Reaching a set ionisation energy in ZnHgBr4 (single layer) by changing the biaxial strain in its plane

The question is at which biaxial strain in its plane the ionisation energy of ZnHgBr4 (single layer) reaches 6.966 eV, within 0.008 eV. We answer it with PBE calculations in CP2K. Only 0, +1.2, +2.4 and +3.6 % are possible settings for a run here.

The first calculation is at +1.2 %, and it gives 7.019 eV. This is above the target, and one run is not enough to know which way to move. At 0 % the result is 6.961 eV. The result matches 6.966 eV within the tolerance, which ends the search after two runs. Exactly 6.966 eV lies, by interpolation, at about +0.10 %.